Question: which of 12 crystals that contain tungsten has an elastic constant C44 of 141 GPa, within 5 GPa? We calculate the elastic constant C44 with PET-OMat-S in UPET, one candidate at a time.

For every candidate, the formation energy is available from earlier calculations. They are listed below.

```
candidate  structure  formation energy (eV/atom)
Ta3V8W           R3m                      -0.121
Nb3WMo2C3       P3m1                      -0.315
NbW8          I4/mmm                      -0.027
TaCu6W        P4/mmm                       0.318
Zr2WN3         P-3m1                      -1.178
ZrHf2W3N6        P-6                      -1.081
AlW2N       P6_3/mmc                      -0.087
HfCrWN3         P3m1                      -0.705
Ti2TaW5       I4/mmm                      -0.019
FeW3            R-3m                       0.157
WMoSi           P3m1                       0.177
Co7W           Fm-3m                       0.066
```

In earlier results for crystals that contain tungsten, formation energy and elastic constant C44 mostly move in opposite directions: a higher formation energy, a lower elastic constant C44. That tells us where to look. We start with ZrHf2W3N6, which gives 157 GPa. Above target. Next is Nb3WMo2C3, with a higher formation energy of -0.315 eV/atom. Result: 90 GPa. The result is below the target, so we move to a lower formation energy. HfCrWN3 has -0.705 eV/atom and gives 141 GPa. This is the crystal that was sought, with a value matching 141 GPa.